Among 9 crystals of space group I-4m2, the task is to find one with a band gap of 0.394 eV, within 0.040 eV. The band gap is calculated with PBEsol in Elk 10.4.9, one candidate at a time. Structural relaxation was done in advance with PBE, and these calculations start from the relaxed structures.

The known mean atomic mass of all candidates is listed below.

| candidate | mean atomic mass (u) |
|---|---|
| Si2Ge | 43 |
| Cd3TeS2 | 88 |
| SnPb | 163 |
| YTaO4 | 56 |
| RbMnCuS2 | 54 |
| Cd5Te3Se2 | 110 |
| Zn3TeS2 | 65 |
| Ga3SbAs2 | 80 |
| GaIn2Sb3 | 111 |

In earlier results for crystals of space group I-4m2, the mean atomic mass and the band gap mostly move in opposite directions, so that a higher mean atomic mass tends to mean a smaller band gap. The candidates are picked with this in mind. First, GaIn2Sb3 is calculated, giving 0.000 eV. That is too low. A candidate with a lower mean atomic mass is needed, so Cd3TeS2 (88 u) comes next and gives 0.380 eV. The result lies within the tolerance, which makes this the crystal the search set out to find.